Target: lattice parameter a of 7.50 Å for BaTaTe3 (P6_3/mmc), within 0.01 Å. Setting to vary: pressure. Calculations with PET-OMAD-S in UPET 0.3.1. Settings are limited to 0, 1.5, 3 and 4.5 GPa. Other values cannot be run.

Initial setting 0 GPa. Got 7.66 Å. So far the value is too high. We know that pressure usually shortens the lattice parameters. That points to 3 GPa, which gives 7.50 Å. Close enough to 7.50 Å. Search done after two runs.